Determination of the pressure at which Ta2C (CdI2 type) attains a specified volume per atom

Calculations with PBEsol in VASP are used to establish the pressure that gives Ta2C (CdI2 type) a volume per atom of 13.355 Å³, to within 0.020 Å³. The available settings are restricted to 0, 3, 6 and 9 GPa.

A first calculation is made at 9 GPa, with the result 13.218 Å³. The current value being too low, the next setting is taken on the side indicated by the fact that pressure lowers the volume per atom. At 6 GPa, 13.348 Å³ is found. The tolerance is met, and no further runs are needed. In all, two runs were made.